This entry records a search among 11 crystals of three elements for one with a mean nearest-neighbour distance of 2.807 Å, to within 0.030 Å. Candidates are calculated one after another using PBEsol in VASP 6.6.1.

As a guide, the mean atomic mass of each candidate is tabulated below.

```
candidate          mean atomic mass (u)
Zr2GaRh (Pmmm)                       89
ZrTaF6 (Fm-3m)                       48
TiAlNi6 (Pmm2)                       53
W2MoS9 (P-3m1)                       63
Na2HgSe2 (I4/mmm)                    81
SrMg4Si3 (P4/mmm)                    34
ZnNi4O5 (C2/m)                       38
Ti3NbO8 (Immm)                       30
AlIn3As4 (Pmmm)                      84
Nb4WC5 (R-3m)                        62
LuGaO3 (R-3c)                        59
```

For crystals of three elements, previous results indicate that the mean nearest-neighbour distance is mostly larger when the mean atomic mass is higher. This is used to order the candidates.

Starting with Zr2GaRh, the result was 2.858 Å. The value lies above the target. The next calculation was for AlIn3As4, which has a lower mean atomic mass (84 u), and the result was 2.822 Å. This identifies the crystal in question, and no further candidates were examined.